At which biaxial strain in the (110) plane does K3As (Fm-3m) reach a band gap of 0.55 eV, within 0.01 eV? We determine this by PBEsol calculations with Quantum ESPRESSO. Each run must use one of the settings -1, 0, +1 and +2 %. Other settings are not available.

At 0 %, the first calculation gives 0.63 eV.

This is too high, and one point alone does not tell us which way to move. The second run, at -1 %, gives 0.66 eV.

The last two runs, joined by a straight line, point to roughly +2.7 %. At +2 %, the nearest setting available, the result is 0.48 eV.

Drawing a straight line through the last two results, we expect the target near +0.8 %. The closest setting we can use is +1 %. It gives 0.55 eV.

With this, the target of 0.55 eV is met within the tolerance, and the search stops.